We calculate the minimum direct gap of 11 crystals that contain sulfur one by one with G0W0@r2SCAN in VASP until one reaches 1.76 eV within 0.07 eV. Before these calculations, the crystal structures are relaxed with r2SCAN. The table below lists the known mean atomic mass of every candidate.

| candidate | mean atomic mass (u) |
|---|---|
| IrSbS (P2_13) | 115.3 |
| MgCdSeS (Pmm2) | 61.9 |
| NaInS2 (I-42d) | 50.5 |
| ZnS (R3m) | 48.7 |
| Ag6AsPS8 (Pm) | 63.1 |
| Sr2Sb2S3O2 (C2/m) | 60.8 |
| ZnCdSeS (Pmm2) | 72.2 |
| GaAg2BiS4 (I-42m) | 77.8 |
| GaInAg2S4 (I-42m) | 66.1 |
| ZnS (P6_3mc) | 48.7 |
| MgZn3S4 (P3m1) | 43.6 |

The choice follows a trend from earlier results for crystals that contain sulfur: where the mean atomic mass is higher, the minimum direct gap is mostly smaller.

Our first calculation, for ZnCdSeS, gives a minimum direct gap of 2.14 eV.

This is too high, so we turn to a crystal with a higher mean atomic mass: GaAg2BiS4, with 77.8 u, which gives 1.79 eV.

The result matches the target within the tolerance, which identifies this crystal as the one sought.